Which biaxial strain in the (0001) plane brings ZnSiN2 (R-3m) to the wanted Debye temperature?

At which biaxial strain in the (0001) plane does the Debye temperature of ZnSiN2 (R-3m) come to 783.95 K, within 3.00 K? We run PBEsol calculations in Quantum ESPRESSO to find out. We restrict the search to -1.6, -0.8, 0, +0.8 and +1.6 %, since the setup allows runs at these settings only.

The first result is 752.54 K, at 0 %. This is too low, and one run does not show which way to go, so we make a second run at −0.8 %. It gives 769.96 K. A linear estimate from the last two runs puts the target near −1.44 %. We run the nearest available setting, −1.6 %, and get 782.89 K. The result matches 783.95 K within the tolerance, and the search stops after three runs.